### Target mean nearest-neighbour distance among crystals that contain nickel

Sought is a crystal among 11 crystals that contain nickel whose mean nearest-neighbour distance is 2.02 Å (within 0.02 Å). Candidates are calculated one after the other with PET-OMat-S, using UPET.

Known values of mean atomic mass for all candidates are given in the following table.

<table>
<tr><th>candidate</th><th>structure</th><th>mean atomic mass (u)</th></tr>
<tr><td>NiCu2Sn</td><td>Heusler</td><td>76.1</td></tr>
<tr><td>La4Ni3O10</td><td>I4/mmm</td><td>52.5</td></tr>
<tr><td>Co10NiCu</td><td>P3m1</td><td>59.3</td></tr>
<tr><td>NiAgPCl</td><td>R3m</td><td>58.2</td></tr>
<tr><td>SrNi2O3</td><td>Cmmm</td><td>42.2</td></tr>
<tr><td>NiIrGe</td><td>P4/nmm</td><td>107.8</td></tr>
<tr><td>MgCo3Ni3Sn6</td><td>Cmm2</td><td>83.8</td></tr>
<tr><td>Fe2Co7Ni</td><td>P3m1</td><td>58.3</td></tr>
<tr><td>Mn6Ni2CN</td><td>P4/mmm</td><td>47.3</td></tr>
<tr><td>Ni3Cu3Ir2</td><td>P2/m</td><td>93.9</td></tr>
<tr><td>Ti2NiMoSi4</td><td>Pm</td><td>45.3</td></tr>
</table>

The candidates were chosen with the help of a trend seen in earlier results for crystals that contain nickel: where the mean atomic mass is higher, the mean nearest-neighbour distance is mostly larger as well.

1. A first calculation for NiAgPCl yields 2.37 Å.
2. The value lies above the target, and a candidate with a lower mean atomic mass is taken: Ti2NiMoSi4 (45.3 u), which gives 2.39 Å.
3. For Ti2NiMoSi4, the value moved away from the target, contrary to the rule of thumb. The mean atomic mass is therefore not the only factor, and the search goes on. Since the value is too high, a lower mean atomic mass is looked for. SrNi2O3 (42.2 u) is chosen and gives 2.03 Å.

This crystal matches the target of 2.02 Å within the tolerance and is taken as the result of the search.